This search concerns SiGe (wurtzite): which biaxial strain in the (10-10) plane brings its volume per atom to 21.999 Å³, within 0.040 Å³? Each run is a calculation with Tersoff in LAMMPS. Only the settings 0, +0.8, +1.6 and +2.4 % are available for runs.

The search begins at 0 %, with a result of 21.272 Å³. It is known that stretching a crystal usually gives it more volume. With the current value too low, this points to +0.8 % as the next setting, which gives 21.519 Å³.

By a linear estimate from the last two runs, the target lies near +2.35 %. The closest available setting, +2.4 %, gives 22.014 Å³. This is within the tolerance, and the search ends here.

The runs described above are tabulated here in chronological order.

```
strain (%)  volume per atom (Å³)
0                         21.272
0.8                       21.519
2.4                       22.014
```